Using PBEsol in GPAW, we look for the biaxial strain in the (010) plane that brings the minimum direct gap of HfZn2SnO6 (P2_1/c) to 2.26 eV, within 0.04 eV. What we have to work with is a fixed set of settings, namely -3, -1.5, 0, +1.5 and +3 %.

First we try 0 %. That gives 2.44 eV. That is too high, and from a single run we can't tell which way to move, so the second run goes at +1.5 %. It gives 2.24 eV. So we have hit the target of 2.26 eV within the tolerance, and it took two runs in total. Interpolated between the runs, the setting for exactly 2.26 eV would be about +1.35 %.